This section determines the share of Ge replaced by Zr at which the volume per atom of SiGeO4 (P2) reaches 16.786 Å³, within 0.200 Å³. The question is answered by calculations with PBEsol in VASP. Results can be obtained at 0, 33.3, 66.7 and 100 %, and at no other settings.

The search begins at 33.3 %, where the result is 14.156 Å³. As the value is too low and the direction of change is not yet known, a second run at 100 % is performed, with a result of 16.879 Å³. The target of 16.786 Å³ is met at 100 %, where the result is 16.879 Å³. In all, two runs were made. An interpolation between the runs indicates that exactly 16.786 Å³ corresponds to about 97.7 %.